**Mean nearest-neighbour distance of Y2TaNbO8 (P2) as a function of pressure**

We search for the pressure that brings the mean nearest-neighbour distance of Y2TaNbO8 (P2) to 1.970 Å ± 0.001 Å, using PBE in Quantum ESPRESSO. No settings other than 0, 4, 8 and 12 GPa can be run.

We start at 0 GPa and obtain 1.985 Å.

Because pressure usually brings the atoms closer together, a value that is too high points to 8 GPa as the next setting. That run gives 1.970 Å. With the result this close to 1.970 Å, within the tolerance, no further runs are needed. The search took two runs.